The task was to identify which of 8 crystals of space group P3m1 that contain selenium has a band gap of 1.413 eV within 0.060 eV. The band gap was computed successively for individual candidates with r2SCAN in GPAW. The candidates and their previously known mean atomic mass are as follows.

| candidate | mean atomic mass (u) |
|---|---|
| MgCd2Se3 | 81.0 |
| MgCd2Te2Se | 97.2 |
| Cd8Te3Se4S | 101.9 |
| MgHg2Se2S | 102.6 |
| CdSn2Te2Se | 114.0 |
| Zn3Cd3Te5Se | 104.2 |
| Zn5SnTeSe5 | 80.7 |
| CaZnCdSe3 | 75.8 |

Earlier results establish a tendency within crystals of space group P3m1 that contain selenium: those with a higher mean atomic mass mostly have a smaller band gap. The candidates were chosen with this in mind.

The search started with Cd8Te3Se4S, whose band gap comes out as 0.818 eV.

The value lies below the target. The next candidate, MgCd2Se3, has a lower mean atomic mass of 81.0 u and gives 1.512 eV.

The value lies above the target. The next candidate, MgCd2Te2Se, has a higher mean atomic mass of 97.2 u and gives 1.384 eV.

This agrees with the target of 1.413 eV within the tolerance, so this crystal is the one sought, identified after three runs.